We require the share of Te replaced by Se that brings the lattice parameter b of Pb2TeS (R-3m) to 4.245 Å (tolerance 0.006 Å). Runs were made with VASP 6.6.1 at the PBEsol level. The settings that can be calculated are 0, 33.3, 66.7 and 100 %. Values in between cannot be run.

At 33.3 % the result is 4.329 Å. The result exceeds the target, but one run cannot show the trend. A second run at 0 % gives 4.364 Å. The last step went the wrong way, so the next run was at 66.7 %, on the other side. It gives 4.291 Å. Still short of the target, though moving towards it. At 100 %, further on, the result is 4.246 Å. This is within tolerance of the target, so the search ends after four runs.